## Finding the biaxial strain in the (0001) plane that sets the volume per atom of Al4TeSe2S (P3m1)

For Al4TeSe2S (P3m1) we seek the biaxial strain in the (0001) plane that brings its volume per atom to 24.36 Å³, allowing a tolerance of 0.05 Å³. The calculations are run with LDA in CP2K. We are restricted to the settings -1.5, -0.75, 0, +0.75 and +1.5 %, since runs are possible at these and at no others.

At 0 % the calculation gives 24.60 Å³. Our value is too high at this stage. Since stretching a crystal usually gives it more volume, the next setting to try is -0.75 %, and it gives 24.36 Å³. The value is now close enough to 24.36 Å³, and no further runs are needed.